### Finding the biaxial strain in the (001) plane that gives ZnCdO2 (Cm) a chosen density

At which biaxial strain in the (001) plane does the density of ZnCdO2 (Cm) reach 6.348 g/cm³, to within 0.006 g/cm³? Calculations with PBEsol in VASP are used to find out. Calculations can be run only at the following settings: -2, -1, 0, +1 and +2 %.

We begin at 0 %, which gives 6.275 g/cm³.

The value so far is too low. Since stretching a crystal usually lowers its density, the next setting to try is −2 %, which gives 6.347 g/cm³.

The value lies inside the tolerance, so the search finishes with two runs.